# Searching among crystals of space group P4/nmm that contain carbon for a crystal with a prescribed bulk modulus

The task is to identify, among 9 crystals of space group P4/nmm that contain carbon, a crystal whose bulk modulus equals 279.94 GPa within 3.00 GPa. Calculations are performed with MACE-MPA-0 in MACE for one candidate at a time. Values of the mean nearest-neighbour distance from earlier calculations are available for all candidates and are listed below.

| candidate | mean nearest-neighbour distance (Å) |
|---|---|
| ZrNbC2 | 2.260 |
| NbWC | 2.131 |
| ZrNbCN | 2.207 |
| HfTaC2 | 2.243 |
| HfTiC2 | 2.184 |
| TiVC | 2.034 |
| TaNbC2 | 2.225 |
| NbVC | 2.072 |
| NbMoC | 2.109 |

For crystals of space group P4/nmm that contain carbon, earlier results indicate that a larger mean nearest-neighbour distance mostly comes with a higher bulk modulus, so the next candidate is picked accordingly.

We begin with NbWC, and the calculation gives 303.51 GPa. Since the result lies above the target, we turn to a crystal with a smaller mean nearest-neighbour distance, namely NbVC at 2.072 Å. It gives 276.05 GPa. To raise the value toward the target, a crystal with a larger mean nearest-neighbour distance is chosen next: NbMoC, at 2.109 Å, which gives 280.89 GPa. That agrees with the target of 279.94 GPa closely enough, so this is the crystal in question, and the search stops.